Using GFN1-xTB in tblite, we search for the biaxial strain in its plane that brings the minimum direct gap of Pt3SeS5 (single layer) to 1.409 eV, accepting any result within 0.009 eV. Only the settings 0, +0.75, +1.5 and +2.25 % are available for runs.

The search begins at +0.75 %, with a result of 1.466 eV.

This is too high. A single run says nothing about which way the value moves, so we tried +1.5 % as well and got 1.412 eV. That result falls inside the tolerance, and the search ends after two runs.